The task was to find which of 14 crystals that contain strontium had a volume per atom of 11.3 Å³, within 0.7 Å³. The volume per atom was calculated with r2SCAN in VASP 6.6.1 for one candidate at a time.

The following table lists the mean atomic mass, already known for each candidate.

| candidate | mean atomic mass (u) |
|---|---|
| Sr2PdPt3 (R-3m) | 144 |
| Sr2WMoO6 (Fm-3m) | 55 |
| SrCaTi2O6 (Fm-3m) | 32 |
| BaSrNbAlO6 (I4/mmm) | 44 |
| SrSeS (Cmmm) | 66 |
| SrAl2PbO6 (I-42m) | 44 |
| SrZrO2 (R3m) | 53 |
| CsSrH3 (cubic perovskite) | 45 |
| Ba2SrTi3O9 (P-3m1) | 43 |
| Sr2SnPbO6 (I4/m) | 60 |
| Sr2YFeO6 (Fm-3m) | 42 |
| Sr3Sc2ZrO9 (P-3m1) | 39 |
| Sr2MgWO6 (P4/mbm) | 48 |
| SrCaSn2Se6 (Fm-3m) | 84 |

We used a trend seen in earlier results for crystals that contain strontium: a higher mean atomic mass mostly went with a larger volume per atom.

The search began with Sr2WMoO6. Its volume per atom was calculated as 12.9 Å³. Since the value was too high, the next candidate had a lower mean atomic mass. This was Sr2MgWO6, with a mean atomic mass of 48 u, and it gave 12.7 Å³. Because the last result was too high, Sr2YFeO6, with a lower mean atomic mass of 42 u, was calculated next and gave 13.0 Å³. With Sr2YFeO6, the result moved away from the target although the rule of thumb suggested otherwise, so the mean atomic mass was not the only factor at work. The search continued. With the result too high, we chose SrCaTi2O6, whose mean atomic mass of 32 u was lower. Its calculation gave 11.7 Å³. This crystal met the requirement, and no further candidates were checked.